I looked for a maximum zone-centre phonon frequency without LO shift of 703.71 cm⁻¹, within 20.00 cm⁻¹, among 12 crystals that contain magnesium. Each candidate was calculated in turn, using r2SCAN in VASP. Earlier calculations give the volume per atom for each candidate:

```
candidate     structure  volume per atom (Å³)
Mg4TeS3            P3m1                  25.1
MgCd              Fd-3m                  21.1
MgO         zinc blende                  11.8
Rb2Mg2SbP          P4mm                  30.4
CsMg4P3          P4/mmm                  25.2
LaMg          CsCl type                  31.5
MgSiAs2           I-42d                  23.4
MgZr               R-3m                  22.4
MgSiN2             P3m1                  10.8
Mg2Bi      antifluorite                  29.5
MgSn          rock salt                  26.1
MgHgS2            P-4m2                  24.2
```

Among crystals that contain magnesium, a larger volume per atom mostly goes with a lower maximum zone-centre phonon frequency without LO shift. That guides the choice here.

I started with CsMg4P3, which gave 366.98 cm⁻¹.

Too low. Next was MgO, with a smaller volume per atom of 11.8 Å³. The result was 516.14 cm⁻¹.

That is too low, so I picked a crystal with a smaller volume per atom: MgSiN2, at 10.8 Å³. It gave 1057.92 cm⁻¹.

The search came up empty after three runs. For a target of 703.71 cm⁻¹, the results and the search rule say the volume per atom should lie between 10.8 Å³ and 11.8 Å³. No untried candidate does. MgO was the closest, at 516.14 cm⁻¹.